Change in volume per atom of HgTe (zinc blende) as a function of pressure

Task: find the pressure at which the change in volume per atom of HgTe (zinc blende) reaches -10.16 %, within 0.40 %. Calculations with SCAN in VASP 6.6.1. Runs are available only at 2, 4, 6 and 8 GPa.

Initial setting 2 GPa, result -4.22 %. Result of the first run is above the target. That run already sat at the limit of the range, so the search can only move one way. 6 GPa gives -10.31 %. The result is close enough to -10.16 %. Search ends. Interpolated setting for exactly -10.16 %: about 5.90 GPa.